This section describes a search among 10 crystals with the zinc-blende structure for a width of the top valence band of 2.82 eV, within a tolerance of 0.20 eV. Each candidate was calculated in turn with r2SCAN as implemented in the unnamed plane-wave code. Below, the candidates are listed together with their volume per atom from earlier calculations.

```
candidate  volume per atom (Å³)
GaAs                       22.7
BiB                        20.7
BP                         11.7
CdSe                       28.8
BN                          5.9
GaSb                       28.8
InAs                       28.5
BeSe                       17.2
CsBr                       68.0
NaI                        44.5
```

Earlier results for crystals with the zinc-blende structure show that those with a larger volume per atom mostly have a smaller width of the top valence band. We use this to guide the choice of candidates. A first calculation for BeSe gives 3.30 eV. This is too high, so the next candidate should have a larger volume per atom. We chose BiB, with a volume per atom of 20.7 Å³, which gives 4.36 eV. Here the rule of thumb does not hold: BiB moves the result away from the target. Other factors besides the volume per atom evidently matter, and the search continues. Since the result is too high, we moved to a larger volume per atom and calculated CdSe (28.8 Å³), obtaining 2.13 eV. Fitting a straight line to the last two results gives a volume per atom of about 26.3 Å³ for the target. The next candidate is InAs (28.5 Å³), the nearest one remaining, which gives 2.80 eV. That matches the target of 2.82 eV, so this is the crystal sought, found after four runs.